Among 9 crystals that contain antimony, one with a shear modulus of 30.0 GPa (tolerance 1.0 GPa) is sought. Candidates are calculated one by one using SevenNet-l3i5 in SevenNet.

The candidates and their mean nearest-neighbour distances, as obtained in earlier calculations, are listed here.

| candidate | mean nearest-neighbour distance (Å) |
|---|---|
| ZnPbSb4O12 (P-31m) | 2.0614 |
| AlGa2In2Sb5 (P1) | 2.7265 |
| ScAlSb2 (P4/mmm) | 2.9301 |
| VFeCu2Sb2 (P4mm) | 2.6521 |
| TaPb2SbS6 (C2/m) | 2.5694 |
| NaLi2Sb (Heusler) | 2.9628 |
| Ga2InSbAs2 (P3m1) | 2.5582 |
| VSbSe4 (Imma) | 2.5667 |
| Li2NbSbO6 (P4/m) | 2.0689 |

Earlier results for crystals that contain antimony show that those with a larger mean nearest-neighbour distance mostly have a lower shear modulus. This guides the choice of candidates.

Run 1: VSbSe4, 10.9 GPa. The value falls short of the target. Next is Li2NbSbO6, which has a smaller mean nearest-neighbour distance (2.0689 Å). Result: 89.8 GPa. The result is too high. Ga2InSbAs2, with a larger mean nearest-neighbour distance (2.5582 Å), follows and gives 21.4 GPa. Search stopped. Judging by the results and the rule that guided the search, the mean nearest-neighbour distance of the wanted crystal should lie between 2.0689 Å and 2.5582 Å. None of the candidates left untried has a mean nearest-neighbour distance in that range. The closest result came from Ga2InSbAs2, at 21.4 GPa. In total, three runs were made.